Search over the strain along [1-100] under uniaxial stress for a desired transverse strain of In8TeSe4S3 (P3m1)

The question here is at which strain along [1-100] under uniaxial stress the transverse strain of In8TeSe4S3 (P3m1) reaches 0.644 %, within 0.060 %. We answer it with SevenNet-0+D3(BJ) calculations in SevenNet. Only the settings -2, -1, +1 and +2 % were available for the runs.

Starting at +1 %, we obtain -0.320 %.

Because a crystal that is stretched in one direction usually shrinks across it, a result that is too low tells us which side of the range to try next. We therefore choose -2 % and obtain 0.650 %.

The search is therefore complete after two runs.

If the runs are interpolated, 0.644 % itself corresponds to roughly -1.98 %.